### Finding the pressure at which BaSrTiSnO6 (Pmmm) reaches a target density

Goal: find the pressure that gives BaSrTiSnO6 (Pmmm) a density of 6.07 g/cm³, to within 0.02 g/cm³. Method: PBE in VASP. Runs are possible only at 0, 2.5, 5 and 7.5 GPa.

Starting at 0 GPa gives 6.03 g/cm³. The current result is too low. We know that pressure raises the density. So we move to 2.5 GPa. The result there is 6.13 g/cm³. No setting meets the target. 0 GPa and 2.5 GPa are neighbours, and 6.07 g/cm³ lies between their results. Neither result is within the tolerance. The closest is 0 GPa, with 6.03 g/cm³. A straight line between the two results reaches 6.07 g/cm³ at about 1.0 GPa.